Among 10 films with (100) faces, we are looking for one with a work function of 4.45 eV, within 0.09 eV. We compute the work function for one crystal after another, using PBE in VASP.

The table below lists the mean nearest-neighbour distance for each candidate, taken from earlier calculations.

```
candidate        crystal structure    film  mean nearest-neighbour distance (Å)
NbW2(100)                   I4/mmm   8.0 Å                                2.669
IrO2(100)                   rutile   6.8 Å                                1.970
TiNb(100)                     Cmmm   4.9 Å                                2.738
FeNi(100)                     C2/m   4.1 Å                                2.416
ZrTiPt2Si2(100)             Pmn2_1   5.8 Å                                2.506
TiIrO4(100)                  I-4m2   3.9 Å                                1.875
TaNbN2(100)                   Imm2   5.9 Å                                2.115
PtBi2(100)                  I4/mmm   6.8 Å                                2.803
IrSnO4(100)                   Cmmm  10.0 Å                                1.999
WP2(100)                      C2/m  14.9 Å                                2.416
```

To choose the next candidate, we lean on earlier results for films with (100) faces, which show that those with a larger mean nearest-neighbour distance mostly have a smaller work function. Our first choice is IrSnO4(100), and we get 6.51 eV. Too high. NbW2(100), whose mean nearest-neighbour distance is 2.669 Å, is larger in mean nearest-neighbour distance and gives 4.04 eV. A straight line through the last two results puts the target at a mean nearest-neighbour distance of about 2.558 Å. Of the crystals left, ZrTiPt2Si2(100) comes closest with 2.506 Å, and it gives 4.43 eV. That matches the target of 4.45 eV, and we can stop after three runs.